The target is a minimum optical phonon frequency of 129.1 cm⁻¹, with a tolerance of 4.0 cm⁻¹. The candidates are 14 crystals of space group R3m. The minimum optical phonon frequency comes from PBEsol calculations in the unnamed code, one crystal at a time. For each candidate, the bulk modulus is known from earlier calculations. The values follow.

\begin{tabular}{lr}
\hline
candidate & bulk modulus (GPa) \\
\hline
Ga3In2Sb5 & 47 \\
ZnBe3SeS3 & 85 \\
V2Ru3Ge2 & 231 \\
Ba2ClF3 & 37 \\
CuGeAsTe & 64 \\
MgBe3SeS3 & 78 \\
BaZn2Ni & 54 \\
HfTaC & 197 \\
NbWC & 274 \\
ZrVWC2 & 243 \\
WMoC & 319 \\
TaMoCN & 305 \\
Al4SbAsP2 & 72 \\
Si3GeSnC3 & 139 \\
\hline
\end{tabular}

The choice is guided by earlier results for crystals of space group R3m. In these, a higher bulk modulus mostly comes with a higher minimum optical phonon frequency.

The search starts with BaZn2Ni. The result is 45.6 cm⁻¹. The value falls short. Moving to a higher bulk modulus, the next candidate is V2Ru3Ge2 (231 GPa). It gives 129.1 cm⁻¹. V2Ru3Ge2 meets the target with 129.1 cm⁻¹.